Among 11 crystals of three elements, which one has a minimum direct gap of 2.706 eV? The tolerance is 0.070 eV. Candidates are calculated one after another with mBEEF in VASP 6.6.1. The table below gives the mean nearest-neighbour distance of each candidate, taken from earlier calculations.

```
candidate,mean nearest-neighbour distance (Å)
AlAgS2 (P6_3/mmc),2.3713
ScVO4 (I4_1/a),1.8089
Ba2AuN (R3m),2.9404
PbSeS (P4/mbm),2.5243
InBN2 (P-4m2),1.7803
AlCuS2 (I-42d),2.2737
AlAuS2 (P6_3/mmc),2.3126
Mg2Cd3Se5 (I-4m2),2.6123
GaAlP2 (I-42d),2.3660
InAsF6 (R-3),1.9016
Sr2TiO4 (I4/mmm),2.1180
```

Within crystals of three elements, the mean nearest-neighbour distances and minimum direct gaps from earlier results mostly move in opposite directions. A larger mean nearest-neighbour distance thus points to a smaller minimum direct gap. This guides which candidate is tried next. The first candidate is AlCuS2. Its minimum direct gap comes out as 2.525 eV. The value is below the target. The next candidate needs a smaller mean nearest-neighbour distance. Sr2TiO4 has 2.1180 Å and gives 2.660 eV. This is the crystal that was looked for. No further candidates need to be checked.